The aim is an ionisation energy of 5.52 eV, within 0.10 eV, among 14 films with (110) faces. Each candidate gets its own r2SCAN calculation in VASP 6.6.1. For the structures, a prior PBEsol relaxation was used. Earlier calculations already give the band gap of every candidate, listed below.

```
candidate      crystal structure                     film  band gap (eV)
LiAsSe2(110)                C2/m                   16.3 Å          0.307
MgSiAs2(110)               I-42d                   12.6 Å          1.183
PbSnS2(110)               P4/mmm                    8.7 Å          0.322
C(110)                   diamond         20.1 Å, H-capped          2.376
AlN(110)             zinc blende                   10.8 Å          3.108
ZnSnSbAs(110)                  –   9 Å, As at the surface          0.447
GaAgSe2(110)               I-42d                    4.2 Å          2.597
CaTe(110)              rock salt                   20.0 Å          1.639
AgAsPI(110)                 Pmm2                    5.5 Å          0.546
SnO2(110)                 rutile                    6.8 Å          1.572
AlAs(110)            zinc blende                   14.1 Å          1.142
NaBr(110)              rock salt                    8.4 Å          4.501
InAs(110)                      –  13 Å, As at the surface          0.911
BaZnF4(110)               Cmc2_1                    4.0 Å          5.651
```

Previous data on films with (110) faces link a larger band gap to a higher ionisation energy in most cases, and that steers which candidate comes next.

1. First candidate: ZnSnSbAs(110), with an ionisation energy of 4.93 eV.
2. Since this falls short, a candidate with a larger band gap is chosen: MgSiAs2(110) (1.183 eV), which returns 5.49 eV.

Found it. This crystal meets the tolerance after two runs.